This entry searches 11 crystals that contain titanium for one with a maximum zone-centre phonon frequency without LO shift of 816 cm⁻¹, within 20 cm⁻¹. Candidates are calculated one by one with LDA in VASP 6.6.1. The table below gives the mean nearest-neighbour distance of every candidate. These values come from earlier calculations.

```
candidate      structure  mean nearest-neighbour distance (Å)
TiNbRu2          Heusler                                 2.66
ZrTiCN            P4/mmm                                 2.19
ZrTi3O8             P2/m                                 1.95
TiS            NiAs type                                 2.43
TiW                 Cmmm                                 2.67
TiGe         zinc blende                                 2.47
ZrTi4N5           I4/mmm                                 2.07
TiSiC2              P3m1                                 1.90
TiCoNi2Si2        Pmc2_1                                 2.27
ZrTiSn2S2O4         I4mm                                 2.13
ZrHf2TiS8          P-42m                                 2.43
```

For crystals that contain titanium, earlier results indicate that the maximum zone-centre phonon frequency without LO shift is mostly lower where the mean nearest-neighbour distance is larger. The search uses this to decide which candidate to try.

First candidate: ZrTiCN, with 625 cm⁻¹. Too low, so the search moves to a smaller mean nearest-neighbour distance. ZrTi3O8 has 1.95 Å and gives 811 cm⁻¹. That matches 816 cm⁻¹. Search done after two runs.